There are 10 films that contain tellurium to choose from. The aim is an electron affinity of 3.560 eV, within 0.050 eV. Candidates are calculated one after the other with r2SCAN+rVV10 in VASP. The structures used here come from an earlier relaxation with PBE.

The table below gives the band gap of each candidate, taken from earlier calculations.

| candidate | crystal structure | film | band gap (eV) |
|---|---|---|---|
| PbTe(001) | rock salt | 13.1 Å | 1.4 |
| Ge2Sb2Te5(010) | Cm | 12.2 Å | 0.6 |
| Mg2BeCd2Te5(11-20) | R3m | 6.8 Å | 2.2 |
| BaTe(110) | rock salt | 12.5 Å | 1.5 |
| MgZnTe2(11-20) | P3m1 | 6.7 Å | 2.7 |
| GeSnTeSe(11-20) | R3m | 19.1 Å | 0.6 |
| Pb5TeS4(110) | C2/m | 8.2 Å | 1.4 |
| Tl2CdSnTe4(100) | I-42m | 4.3 Å | 0.9 |
| Zn4TeSe2S(11-20) | P3m1 | 4.1 Å | 3.2 |
| CdTe(10-10) | wurtzite | 4.0 Å | 2.1 |

We draw on earlier results for films that contain tellurium. In these, a larger band gap usually comes with a smaller electron affinity. The search is guided accordingly. A first calculation, for Zn4TeSe2S(11-20), gives an electron affinity of 3.028 eV. This is too low. The next candidate should have a smaller band gap. We take MgZnTe2(11-20), with a band gap of 2.7 eV. It gives 3.227 eV. The last two results define a straight line. It reaches the target at a band gap of about 1.9 eV. Among those left, CdTe(10-10) is closest, at 2.1 eV, and gives 3.541 eV. This crystal meets the requirement, and the search ends.